The question is at which pressure the band gap of AlGaBN3 (P3m1) reaches 4.64 eV, within 0.01 eV. Calculations with HSE06@PBE in GPAW answer it. Structural relaxation preceded these calculations and used PBE. Calculations are available only at 0, 1.5, 3 and 4.5 GPa, so the answer must be chosen from these settings.

Starting at 4.5 GPa gives 4.74 eV.

The opening run, at the outermost setting, returned a value that is too high. The remaining candidates all lie on one side of it, so 1.5 GPa follows, with a result of 4.64 eV. This meets the target of 4.64 eV within the tolerance, and no further runs are needed.